# How the biaxial strain in the (0001) plane was adjusted to set the Fermi velocity of Y2C (R-3m)

The task was to find the biaxial strain in the (0001) plane that brought the Fermi velocity of Y2C (R-3m) to 2.537 ×10⁵ m/s, within 0.010 ×10⁵ m/s. Each run was a PBEsol calculation done in VASP. We could only run calculations at -3, -2, -1 and 0 %, so we limited the search to these settings.

At 0 %, the first calculation gave 2.233 ×10⁵ m/s. We had started at one end of the range, and the result there was already too low. Because no setting lay further out on that side, the search could only continue in the other direction. The next run used -2 % and returned 2.424 ×10⁵ m/s.

A linear estimate from the last two runs put the target near -3.2 %. We used -3 %, the closest setting we could take, and obtained 2.533 ×10⁵ m/s. Since this was close enough to the target of 2.537 ×10⁵ m/s, no further runs were needed.